## Share of Si replaced by Ge that gives Si3SnO8 (C2) the wanted formation energy

At which share of Si replaced by Ge does the formation energy of Si3SnO8 (C2) come to -2.458 eV/atom? The answer is found by calculations with PBEsol in the unnamed code. A deviation of up to 0.040 eV/atom is accepted. Runs are possible only at the following settings: 0, 33.3, 66.7 and 100 %.

The search starts at 66.7 %. The result is -1.870 eV/atom. The value is too high. One run is not enough to know which way to go. A second run at 33.3 % provides this. It gives -2.160 eV/atom.

The last step fell short. The search continues past it, at 0 %. The calculation gives -2.466 eV/atom. This value lies within the tolerance. The search is complete after three runs. The exact target of -2.458 eV/atom corresponds to about 0.9 %, interpolated from the runs.